Longitudinal speed of sound search among crystals of space group P4/mmm

Which of 10 crystals of space group P4/mmm has a longitudinal speed of sound of 5.47 km/s within 0.10 km/s? Candidates calculated in turn with PBEsol using the unnamed code.

Mean atomic mass of each candidate, already known:

```
candidate  mean atomic mass (u)
TiTaW2                    149.1
RuMo                       98.5
Ti2NbAl5                   40.4
Ba2ScSbO6                  53.7
TiNbPC                     45.9
Sr6SiGeO2                  65.8
Ti4Al5Ag                   43.4
TaCo2Ag                   101.7
Al2CoRu                    53.5
Sr2HfTiO6                  49.8
```

For crystals of space group P4/mmm, earlier results give a trend: where the mean atomic mass is higher, the longitudinal speed of sound is mostly lower. The choice of candidates follows this. First candidate: Ti4Al5Ag. Longitudinal speed of sound: 6.63 km/s. Above target. The next candidate, RuMo, has a higher mean atomic mass of 98.5 u and returns 6.52 km/s. Too high, so the search moves to a higher mean atomic mass. TiTaW2, with 149.1 u, gives 4.57 km/s. To bring the result up, TaCo2Ag is calculated next, with a lower mean atomic mass of 101.7 u. It gives 5.41 km/s. This crystal fits. No further candidates checked.